### Finding a wanted effective hole mass among crystals that contain selenium

Calculations with AM05+U in VASP are run on 9 crystals that contain selenium, one after the other, until one has an effective hole mass of 0.284 mₑ within 0.010 mₑ.

Earlier calculations provide the minimum direct gap for all candidates. They are listed here.

| candidate | minimum direct gap (eV) |
|---|---|
| CdSe (zinc blende) | 0.6 |
| Zn2Hg2SeS3 (P3m1) | 0.4 |
| BeSe (zinc blende) | 4.3 |
| Zn3HgSe2S2 (P3m1) | 0.9 |
| Zn2Pb2SeS3 (P3m1) | 1.2 |
| Cd5Te3Se2 (I-4m2) | 0.5 |
| Zn2Cd2SeS3 (P3m1) | 1.4 |
| GaCuSeS (Cc) | 1.2 |
| Zn3CdSe2S2 (P3m1) | 1.6 |

For crystals that contain selenium, a larger minimum direct gap mostly goes with a larger effective hole mass. The choice of candidate follows this.

Cd5Te3Se2 is calculated first. The effective hole mass is 0.135 mₑ. This is too low. A crystal with a larger minimum direct gap is next: Zn2Cd2SeS3, with 1.4 eV. It gives 0.397 mₑ. A straight line through the last two results puts the target at a minimum direct gap of about 1.0 eV. Of those left, Zn3HgSe2S2 is nearest, with 0.9 eV. It gives 0.335 mₑ. Too high. Next is CdSe, whose minimum direct gap is smaller at 0.6 eV. The result is 0.150 mₑ. Result: none found. The search rule and the data collected place the minimum direct gap of the wanted crystal between 0.6 eV and 0.9 eV. Every candidate not yet tried lies outside this range. The closest value was Zn3HgSe2S2's, at 0.335 mₑ.